Biaxial strain in the (100) plane needed for a chosen density in Pt7Si4 (Imm2)

Target: a density of 15.460 g/cm³ for Pt7Si4 (Imm2), within 0.005 g/cm³. I vary the biaxial strain in the (100) plane and calculate with PBEsol, using Quantum ESPRESSO 7.5. Only -0.5, 0, +0.5 and +1 % can be computed, so I stay with those.

I begin with 0 % and get 15.421 g/cm³. Current result: too low. Because stretching a crystal usually lowers its density, the next setting is -0.5 %. It gives 15.458 g/cm³. This is close enough to 15.460 g/cm³. The search ends after two runs.